The task is to find a crystal with an effective hole mass of 0.6 mₑ, within 0.1 mₑ. There are 10 crystals of space group Pm to choose from. We calculate them one by one with r2SCAN in VASP. The table shows the band gap for each candidate. These values come from earlier calculations.

\begin{tabular}{lr}
\hline
candidate & band gap (eV) \\
\hline
MgCd3S4 & 2.08 \\
ZnCd3SeS3 & 1.64 \\
Mg5ZnTeSe3S2 & 2.11 \\
Si5GeN8 & 4.67 \\
Al8Sb3As2P3 & 0.97 \\
ZrHfGe2O8 & 4.45 \\
Al4PN3 & 1.06 \\
Al2In2SbAsP2 & 0.81 \\
Si5Ge6Sn & 0.49 \\
Si5SnN8 & 3.56 \\
\hline
\end{tabular}

The band gap helps us here. In earlier results for crystals of space group Pm, crystals with a larger band gap mostly also had a larger effective hole mass.

We start with ZrHfGe2O8. The result is 2.4 mₑ. This is too high. So we pick a crystal with a smaller band gap: Si5Ge6Sn, with 0.49 eV. It gives 0.1 mₑ. Linear estimate puts the band gap at about 1.35 eV, so ZnCd3SeS3 (1.64 eV) is next. It gives 0.4 mₑ. A linear estimate through the two most recent results gives a band gap of about 2.41 eV. Of the candidates still available, Mg5ZnTeSe3S2 lies nearest at 2.11 eV, and its result is 0.6 mₑ. It is within the tolerance, so the search ends with this crystal.